Strain along [0001] under uniaxial stress as a means of setting the volume per atom of Hf3N2 (R-3m)

For Hf3N2 (R-3m), the strain along [0001] under uniaxial stress is sought that yields a volume per atom of 13.873 Å³, with a tolerance of 0.010 Å³. Answers are obtained from PBE calculations carried out with Quantum ESPRESSO. The set of settings at which runs were possible comprises -2, -1, 0, +1 and +2 % and no others.

A first calculation is made at 0 %, giving 14.019 Å³.

The current value is too high. As stretching a crystal usually gives it more volume, the appropriate next setting is -1 %, for which the calculation returned 13.948 Å³.

From a linear estimate through the last two points, the target is expected near -2.1 %. We therefore run at -2 %, the closest available setting, and obtain 13.880 Å³.

This falls within the tolerance, and the search is accordingly concluded.